Biaxial strain in its plane at which MoTe2 (single layer) attains the wanted ionisation energy

The biaxial strain in its plane at which the ionisation energy of MoTe2 (single layer) reaches 5.123 eV within 0.005 eV is sought. It is determined by LDA calculations with CP2K 2026.2. The settings available for runs are limited to -1, -0.5, 0, +0.5 and +1 %.

The first run, at 0 %, gives 5.099 eV.

The value is too low. To find which way to go, a run at +0.5 % is made, giving 5.122 eV. With this, 5.123 eV is matched within the tolerance after two runs, and the search is closed.